Which of 13 crystals that contain germanium comes to a Debye temperature of 267.29 K, within 10.00 K, is found by calculating the candidates one after another with PET-MAD-S 1.6 in UPET 0.3.1.

The starting point is the mean nearest-neighbour distance of each candidate, which earlier calculations have already supplied:

| candidate | mean nearest-neighbour distance (Å) |
|---|---|
| NbGe (rock salt) | 2.620 |
| TaNbW2Si6Ge2 (Pm) | 2.630 |
| Si4Ge4SnPb3 (P1) | 2.495 |
| GeTe (rock salt) | 2.986 |
| Mg2Ge2SeC2S (Fmm2) | 2.125 |
| Cu2GeTe3 (Imm2) | 2.567 |
| Si3GeSn2N8 (Pm) | 1.801 |
| La2Au2GeSn (P3m1) | 2.868 |
| GeO2 (P3_121) | 1.743 |
| Ge2SnPb (Pm) | 2.623 |
| Ru4GeSn3 (R3) | 2.555 |
| SiGe (Pmma) | 2.385 |
| Si4GeC5 (R3m) | 1.891 |

Previous results for crystals that contain germanium point to a pattern. Those with a larger mean nearest-neighbour distance tend to have a lower Debye temperature, and this pattern steers the search.

1. We start with Mg2Ge2SeC2S. Its Debye temperature is 435.58 K.
2. This is too high, so the next candidate should have a larger mean nearest-neighbour distance: SiGe, with 2.385 Å. It gives 416.65 K.
3. The last result lies above the target, which calls for a larger mean nearest-neighbour distance. The candidate TaNbW2Si6Ge2, at 2.630 Å, yields 537.58 K.
4. With TaNbW2Si6Ge2, the value went the wrong way despite the rule of thumb. Clearly the mean nearest-neighbour distance is not the only factor, and the search continues. To bring the value down toward the target, we take GeTe, with a larger mean nearest-neighbour distance of 2.986 Å. Its result is 268.45 K.

With this, the target of 267.29 K is met within the tolerance, and the search among the crystals is over.